We want to find the biaxial strain in the (001) plane at which Mn3MoO8 (P2/m) has a volume per atom of 9.953 Å³, to within 0.020 Å³. The calculations use PBE in Quantum ESPRESSO. Calculations can be done at -2, -1, 0, +1 and +2 % and at no other settings.

The first run, at 0 %, gives 9.910 Å³. We are too low at the moment. Recall that stretching a crystal usually gives it more volume. Following that, we try +1 % next, which gives 9.988 Å³. The target of 9.953 Å³ lies between the results for 0 % and +1 %, but neither is within the tolerance. The closest is +1 %, with 9.988 Å³. A straight line between the two results would reach the target at about +0.6 %.